It was to be found which of 9 crystals that contain molybdenum reaches a minimum direct gap of 0.857 eV, within 0.020 eV. For this, the candidates were calculated one at a time with PBEsol, using CP2K 2026.2. All structures used here had first been relaxed with r2SCAN+rVV10.

Below, each candidate is given with its mean atomic mass, which was known in advance.

```
candidate       mean atomic mass (u)
WMo3Te8 (Pmm2)                 124.4
W3MoS8 (P-6m2)                  75.3
W3MoO8 (P-6m2)                  64.6
WMoO6 (Pm)                      47.0
WMo3O8 (Pmm2)                   50.0
WMo3Se8 (Pmm2)                  92.0
WMo3S8 (Pmm2)                   60.7
WMoSeS3 (Pm)                    75.8
Hg2MoO4 (C2/c)                  80.2
```

The candidates were chosen with the help of earlier results for crystals that contain molybdenum, in which a higher mean atomic mass mostly goes together with a smaller minimum direct gap.

1. The first calculation was done for WMo3S8 and gave a minimum direct gap of 1.517 eV.
2. The result exceeded the target, and WMo3Se8, whose mean atomic mass was 92.0 u, was chosen for its higher mean atomic mass. It gave 1.156 eV.
3. The last two results, joined by a straight line, reach the target at a mean atomic mass of about 117.9 u. The candidate nearest to this, WMo3Te8 (124.4 u), gave 0.847 eV.

This agrees with the target of 0.857 eV within the tolerance, and the search was concluded with this crystal. In total, three runs were made.